Which of 13 crystals that contain antimony has a minimum direct gap of 1.199 eV, within 0.080 eV? We calculate the minimum direct gap one candidate at a time with PBE in Quantum ESPRESSO. From earlier calculations we already know the volume per atom of every candidate. The table collects these values.

```
candidate	volume per atom (Å³)
Al2GaInSb4 (P-42m)	31.580
AlSbO4 (P3_121)	16.370
RbBa4Sb3O (I4/mcm)	37.987
BaMg2Sb2 (P-3m1)	32.965
GaAgSbCl (R3m)	29.427
Al2GaSbAs2 (Cm)	25.635
Li3Sb (Fm-3m)	17.501
InGe2SbTe5 (Cm)	32.764
Al2SbAs (P3m1)	26.741
Zr4Co4Sb3P (P-43m)	18.097
Na2LiSbI6 (P4/m)	39.912
InAlSb2 (P3m1)	33.129
LiSbO2 (R-3m)	12.970
```

To choose candidates, we use a trend from earlier results: among crystals that contain antimony, a larger volume per atom mostly comes with a smaller minimum direct gap.

First we compute RbBa4Sb3O and find a minimum direct gap of 1.056 eV. That is too low, so we take a crystal with a smaller volume per atom: InAlSb2, with 33.129 Å³. It gives 0.178 eV. Contrary to the rule, InAlSb2 lands further from the target, so other factors besides the volume per atom matter. We continue. Since the value is too low, we choose Al2GaSbAs2, with a smaller volume per atom of 25.635 Å³, and obtain 0.674 eV. Fitting a straight line to the last two results places the target at a volume per atom of about 17.703 Å³. Li3Sb, at 17.501 Å³, is the closest of those left, and its result is 2.311 eV. That is too high, so we take a crystal with a larger volume per atom: Zr4Co4Sb3P, with 18.097 Å³. It gives 1.271 eV. With 1.271 eV, Zr4Co4Sb3P answers the question after five runs.